### Choosing the pressure that gives NbSO (Cmmm) a wanted mean nearest-neighbour distance

This search concerns NbSO (Cmmm) and its mean nearest-neighbour distance. The target is 2.1328 Å, with a tolerance of 0.0010 Å. The setting to vary is the pressure, and the runs use LDA in SIESTA 5.4.2. The only settings that can be computed are 0, 3, 6 and 9 GPa.

The search starts at 0 GPa. The result is 2.1625 Å. The current value is too high. From physics, pressure usually brings the atoms closer together. The search therefore moves to 3 GPa. This run gives 2.1528 Å. The last two runs define a straight line. That line meets the target at about 9.2 GPa. The next run is at the nearest available setting, 9 GPa, and gives 2.1328 Å. This value is close enough to 2.1328 Å. The search ends after three runs.

The runs described above are summarized in the next table. Their order is the order in which they were made.

| pressure (GPa) | mean nearest-neighbour distance (Å) |
|---|---|
| 0 | 2.1625 |
| 3 | 2.1528 |
| 9 | 2.1328 |